### The hunt for a set density among crystals that contain oxygen

Which of 9 crystals that contain oxygen has a density of 5.2 g/cm³, within 0.2 g/cm³? Calculations with PET-OMAD-S+D3(BJ) in UPET 0.3.1, one candidate at a time, can find out.

Each candidate comes with a known mean atomic mass, shown in the following table.

```
candidate           mean atomic mass (u)
ScVO4 (I4_1/amd)                      27
AlGaO3 (R-3)                          29
La2MgTiO6 (P2_1/c)                    45
H2SeO3 (P1)                           21
TaAsO4 (Cmmm)                         53
Hf3GeO8 (P312)                        61
AlCuO2 (R-3m)                         31
Zr2HfGeO8 (P-4m2)                     47
P2O3 (Fd-3m)                          22
```

Guided by earlier results for crystals that contain oxygen, the search relies on the finding that those with a higher mean atomic mass mostly show a higher density. To begin, P2O3 is calculated. Its density is 2.3 g/cm³. To bring the value up, a crystal with a higher mean atomic mass is chosen: La2MgTiO6, at 45 u. It gives 6.1 g/cm³. Since the value is above the target, AlCuO2 follows, its mean atomic mass of 31 u being lower. It returns 5.2 g/cm³. This crystal fits, and the search ends here.